We had 14 crystals of space group Cm and wanted one with a mean nearest-neighbour distance of 2.298 Å, give or take 0.030 Å. Each candidate took its own r2SCAN calculation in VASP, one after the other.

What we knew going in was the mean atomic mass of each candidate, shown below.

```
candidate,mean atomic mass (u)
MgZn7O8,38.1
BaSrBi2O6,73.9
Ta2W3MoC6,90.1
Sc5InN6,35.3
Ge7Sn3C2,74.0
Al5In2As6P,60.4
Al2Co4Si3Ge,44.7
AlGa6InN8,42.0
Cd4Te3S,108.1
Tl3AsSe2S,125.4
Hf2Ti4C3N3,52.2
In6SbN5,73.4
AlGaInP3,50.7
CrW3O12,49.7
```

Earlier work on crystals of space group Cm had shown that a higher mean atomic mass mostly meant a larger mean nearest-neighbour distance, so we chose accordingly.

1. The search began with AlGa6InN8, at 1.941 Å.
2. The value was too low. Next came BaSrBi2O6, a crystal with a higher mean atomic mass (73.9 u), and it gave 2.238 Å.
3. The linear estimate from the last two results gave a mean atomic mass of about 80.3 u for the target. Nearest among the rest was Ge7Sn3C2, at 74.0 u, with a result of 2.287 Å.

So this was the crystal we had been looking for.